This entry determines the pressure at which the lattice parameter a of Hf2Ta3C5 (R-3m) reaches 3.180 Å, within 0.001 Å, using PBE calculations in CP2K 2026.2. The data cover the settings 0, 1.5, 3 and 4.5 GPa and no others.

The search begins at 0 GPa, with a result of 3.195 Å.

Given that pressure usually shortens the lattice parameters, and that the present result is too high, the search continues with 3 GPa. The value there is 3.184 Å.

Drawing a straight line through the two latest results puts the target near 4.1 GPa. At 4.5 GPa, the nearest setting, the result is 3.179 Å.

The search is complete after three runs, since the result lies within the tolerance.

For reference, the runs appear here in the order in which they were made.

```
pressure (GPa)  a (Å)
0               3.195
3               3.184
4.5             3.179
```